Biaxial strain in the (0001) plane and the volume per atom of W2Mo (CdI2 type)

At which biaxial strain in the (0001) plane does the volume per atom of W2Mo (CdI2 type) reach 16.18 Å³, within 0.04 Å³? Calculations with PBEsol in VASP answer this. We can compute results at -1.5, 0, +1.5 and +3 %, and at no other setting.

The search begins at 0 %, with a result of 15.61 Å³. The value so far is too low. It is known that stretching a crystal usually gives it more volume. The next run therefore used +3 % and gave 16.18 Å³. The result lies within the tolerance. No further runs are needed.